# Solution sheet: strain along [11-20] under uniaxial stress and the band gap of HfSiC2 (P6_3mc)

The target is a band gap of 1.236 eV for HfSiC2 (P6_3mc), within 0.020 eV. The setting to vary is the strain along [11-20] under uniaxial stress. Each run uses r2SCAN in VASP. The structures come from an earlier relaxation with PBEsol. We can run the calculation at -3, -1.5, 0, +1.5 and +3 % only.

Start at 0 %. The result is 1.340 eV. This is above the target. With only one run, the direction is unclear. So we also run at -1.5 %. The result is 1.240 eV. This meets the target 1.236 eV. No further runs are needed.